Finding the biaxial strain in the (0001) plane that gives Ga7As3P4 (R3) a chosen mean nearest-neighbour distance

Problem: find the biaxial strain in the (0001) plane for which the calculated mean nearest-neighbour distance of Ga7As3P4 (R3) lies within 0.0007 Å of 2.3883 Å. Method: PET-MAD-S 1.6, in UPET 0.3.1. Only the following settings are available for runs: -0.5, 0, +0.5 and +1 %.

The first run, at 0 %, gives 2.3817 Å. Here stretching a crystal usually moves its atoms apart. With the value so far too low, that places the next run at +1 %, and the result there is 2.3884 Å. This result is close enough to the target of 2.3883 Å, and we stop here after two runs.